# Finding the biaxial strain in the (001) plane that gives YZn (CsCl type) a target density

For YZn (CsCl type), find the biaxial strain in the (001) plane that gives a density of 5.632 g/cm³, within 0.010 g/cm³. Method SevenNet-0, program SevenNet. Settings other than -2, -1, 0, +1 and +2 % cannot be run.

At −2 % the result is 5.682 g/cm³.
The result so far is too high, and stretching a crystal usually lowers its density. −1 % is therefore next and gives 5.629 g/cm³.
This lies within tolerance. No further runs are needed.